Among 11 crystals that contain niobium, we searched for one with a density of 8.949 g/cm³ to within 0.300 g/cm³. Each candidate was calculated in turn with r2SCAN as implemented in VASP.

The candidates and their known mean atomic mass are listed below.

```
candidate   structure  mean atomic mass (u)
Hf5NbAl2C4       P3m1                 90.61
NbS            I4_1md                 62.48
NbSiC          P4/nmm                 44.33
Ta5NbC6          C2/m                 89.14
Ta2NbW3C5          P1                 96.94
TiNb4CN4         C2/m                 48.75
Nb2V3WC3           R3                 62.06
YNbN2        P6_3/mmc                 52.46
Nb6C5S          P-31m                 54.13
ZrTaNb2N4        P3m1                 64.25
Ti2NbSi2Ge       P2/m                 52.91
```

Among crystals that contain niobium, a higher mean atomic mass mostly goes with a higher density, according to earlier results. We use this to guide the search.

The first calculation, for NbS, gave 6.658 g/cm³. To raise the result, the next candidate needed a higher mean atomic mass. Ta5NbC6, with 89.14 u, gave 13.256 g/cm³. With the result above the target, we turned to ZrTaNb2N4, whose mean atomic mass of 64.25 u is lower. It yielded 9.742 g/cm³. After three runs, no candidate met the search criterion. The values obtained, together with the selection rule, place the mean atomic mass of the sought crystal between 62.48 u and 64.25 u. No remaining untested crystal has a mean atomic mass in that range. The nearest value, 9.742 g/cm³, was obtained for ZrTaNb2N4.